Our aim is to tune the pressure until the lattice parameter c of NaLaHf2O6 (P4/mmm) equals 8.1373 Å within 0.0060 Å, with every step computed using PBE in CP2K 2026.2. The settings available for the runs are limited to 0, 3, 6 and 9 GPa.

We begin at 0 GPa, where the calculation yields 8.2457 Å. The result up to this point is too high. It is known that pressure usually shortens the lattice parameters, so the setting has to be shifted accordingly, and with 6 GPa the calculation gives 8.1695 Å. The linear estimate based on the two most recent runs is about 8.5 GPa. Since 9 GPa is the nearest setting available, we calculate there and find 8.1353 Å. That is within the tolerance around the target of 8.1373 Å, which brings the search to an end.